Searching among crystals that contain hafnium for a crystal with a target density

This experiment searches 9 crystals that contain hafnium for a density of 8.333 g/cm³, allowing 0.200 g/cm³ either way. Each candidate is calculated separately with r2SCAN, using VASP.

The table gives the known mean atomic mass of all candidates.

```
candidate,structure,mean atomic mass (u)
HfMo3N4,P2/m,65
HfSiO4,P2_1/c,45
HfTiNb2C4,R3m,58
Ce3HfO8,P4/mmm,61
Hf2Ti4CN,P-3m1,72
Ba3Zr2HfO9,Cmmm,61
HfTi2SiO8,C2/m,36
HfCo2,cubic Laves,99
HfRhSn,P-62m,133
```

The choice of candidates is guided by a trend seen in earlier results for crystals that contain hafnium: where the mean atomic mass is higher, the density is mostly higher as well.

The first run is for HfSiO4 and gives 7.564 g/cm³.

The value is too low, so the search turns to a higher mean atomic mass: HfTiNb2C4, at 58 u, gives 8.471 g/cm³.

With this the search is complete. This crystal meets the target of 8.333 g/cm³ within the tolerance.